This workflow looks for the strain along [010] under uniaxial stress that brings the band gap of Ge4Se3S (P2_1) to 0.55 eV, allowing a deviation of 0.01 eV, and answers the question with LDA calculations in GPAW. A prior relaxation with rev-vdW-DF2 provided the crystal structures on which these calculations are based. Calculations are limited to a fixed set of settings, namely -2.4, -1.2, 0, +1.2 and +2.4 %.

The search begins at 0 %, where the calculation gives 0.70 eV. As the result is too high and the direction of change is not yet known, the workflow tries −1.2 % next and obtains 0.63 eV. A linear estimate based on the last two runs gives about −2.6 %, and the run at the nearest available setting, −2.4 %, results in 0.55 eV. Since the result falls inside the tolerance, the search is complete after three runs.